Locating a required volume per atom among crystals of space group I-4

Target: a volume per atom of 12.5 Å³ ± 0.5 Å³. Candidates: 8 crystals of space group I-4. Method: MACE-MPA-0, MACE 0.3.16, one candidate per run. Known mean atomic mass of the candidates:

```json
[
  {"candidate": "In2CdS4", "mean atomic mass (u)": 67.2},
  {"candidate": "KLaZrHfO6", "mean atomic mass (u)": 54.4},
  {"candidate": "KIn2AgSe4", "mean atomic mass (u)": 86.6},
  {"candidate": "Mg2SiSnN4", "mean atomic mass (u)": 31.4},
  {"candidate": "MgCu2SnS4", "mean atomic mass (u)": 49.8},
  {"candidate": "AlGaAu2S4", "mean atomic mass (u)": 77.4},
  {"candidate": "AlInAg2Se4", "mean atomic mass (u)": 84.2},
  {"candidate": "Zn2GaAgS4", "mean atomic mass (u)": 54.6}
]
```

Earlier results for crystals of space group I-4 show that those with a higher mean atomic mass mostly have a larger volume per atom. This guides the choice of candidates.

The first candidate is KLaZrHfO6, and its volume per atom comes out at 14.0 Å³. This is too high, so a crystal with a lower mean atomic mass is taken next: MgCu2SnS4, with 49.8 u. It gives 21.1 Å³. The result for MgCu2SnS4 moved away from the target, contrary to the working rule, so the mean atomic mass is not all that counts. The search continues. Since the value lies above the target, Mg2SiSnN4 is chosen for its lower mean atomic mass of 31.4 u. Its result is 12.6 Å³. The value 12.6 Å³ for Mg2SiSnN4 satisfies the target of 12.5 Å³, which ends the search after three runs.